# The minimum direct gap of HfSn2S6 (single layer) as a function of biaxial strain in its plane

The aim is the biaxial strain in its plane that brings the minimum direct gap of HfSn2S6 (single layer) to 1.784 eV within 0.020 eV. The calculations use r2SCAN in GPAW. Calculations are available only at 0, +1.2, +2.4 and +4.8 %.

The first run, at 0 %, gives 1.873 eV.

At the extreme setting the first result was too high, which leaves settings on one side only. The next run, at +1.2 %, gave 1.782 eV.

With this, the search for 1.784 eV is complete after two runs.